### Finding the biaxial strain in the (0001) plane that gives Na2WSnO6 (R-3) a chosen strain normal to the plane

At what biaxial strain in the (0001) plane does the strain normal to the plane of Na2WSnO6 (R-3) reach −0.6 %, to within 0.1 %? We answer this with calculations using PET-OMAD-S in UPET 0.3.1. We can carry out runs at -1.5, -0.75, +0.75 and +1.5 % and at no other settings.

We begin at −1.5 % and obtain 1.3 %.

So far the value is too high. Physics gives a clear hint here: a crystal that is stretched in a plane usually gets thinner across it. Following that hint, we move to +0.75 % and obtain −0.6 %.

That is close enough to the target of −0.6 %, so we stop.